The aim was to identify, among 14 crystals that contain nitrogen, a crystal whose density is 12.6 g/cm³ to within 0.4 g/cm³, with each candidate calculated in turn by optB86b-vdW in VASP. Each candidate's mean atomic mass, known in advance, is listed below.

```
candidate     structure  mean atomic mass (u)
Ga2PN             P-6m2                 46.11
InN         zinc blende                 64.41
NbMoN2            P-3m1                 54.22
TiAlCN             P3m1                 25.22
AlMoN2            P-3m1                 37.74
TiNbN2           P4/mmm                 42.20
Hf3Mo3C2N4         P3m1                 75.28
AlBN2              P3m1                 16.45
Ta2VN3             Amm2                 75.81
Ga4As3N           P-43m                 64.71
GaN         zinc blende                 41.87
Nb3CN2             Amm2                 53.12
ZrW2MoN2           Amm2                 97.14
AlBPN             P-6m2                 20.69
```

Among crystals that contain nitrogen, a higher mean atomic mass has mostly gone with a higher density in earlier results, and the choice of candidates is guided by this. The search starts with AlBPN, which yields a density of 2.2 g/cm³. With the result below the target, we turned to ZrW2MoN2, whose mean atomic mass of 97.14 u is higher, and found 12.2 g/cm³. As this value agrees with 12.6 g/cm³ within the tolerance, this is the crystal sought, and the search ends here.